To identify which of 8 crystals that contain gallium has a formation energy of -0.130 eV/atom, within 0.020 eV/atom, candidates are calculated singly with MACE-MPA-0 in MACE 0.3.16. The table lists the volume per atom of the candidates, as obtained in earlier calculations.

| candidate | structure | volume per atom (Å³) |
|---|---|---|
| Nb6GaIn | Pm-3 | 18.126 |
| GaInSiO4 | C2/m | 14.835 |
| Al2Ga4SbPN4 | Cm | 16.372 |
| ScGa5N6 | Cm | 12.075 |
| LaGaInCo | Cmmm | 22.042 |
| AlGa4In3Sb8 | Cm | 32.088 |
| Zn2GaNiSb2 | P-4m2 | 20.245 |
| GaAlP2 | P-4m2 | 20.820 |

Earlier results for crystals that contain gallium show that a larger volume per atom mostly comes with a higher formation energy. This trend guides the choice of candidates.

1. For LaGaInCo, the first candidate, the formation energy comes out as -0.395 eV/atom.
2. This is below the target, so the next candidate has a larger volume per atom: AlGa4In3Sb8, with a volume per atom of 32.088 Å³. It gives -0.139 eV/atom.

AlGa4In3Sb8 meets the target with -0.139 eV/atom, after two runs.